There are 10 crystals of space group I2_12_12_1 to choose from, and the aim is a band gap of 0.173 eV, within 0.030 eV. Each candidate's band gap is computed separately at the LDA level in SIESTA. The table below lists the mean nearest-neighbour distance of each candidate, taken from calculations carried out previously.

| candidate | mean nearest-neighbour distance (Å) |
|---|---|
| CdSiSbAs | 2.497 |
| ZnPbSbAs | 2.554 |
| InCuPI | 2.404 |
| InAgTeSe | 2.630 |
| ZnSiSbAs | 2.455 |
| AlGaSbAs | 2.503 |
| MgSiAsP | 2.346 |
| InAg5AuSn | 2.897 |
| ZnSnSbAs | 2.535 |
| CdSnAsP | 2.549 |

Earlier results for crystals of space group I2_12_12_1 show that those with a larger mean nearest-neighbour distance mostly have a smaller band gap, and this guides the choice of candidate.

First in line is ZnPbSbAs, with a calculated band gap of 0.000 eV. As the result falls short of the target, the next candidate should have a smaller mean nearest-neighbour distance. CdSiSbAs, with 2.497 Å, yields 0.157 eV. The result agrees with the target of 0.173 eV to within the tolerance, so this crystal is the one required.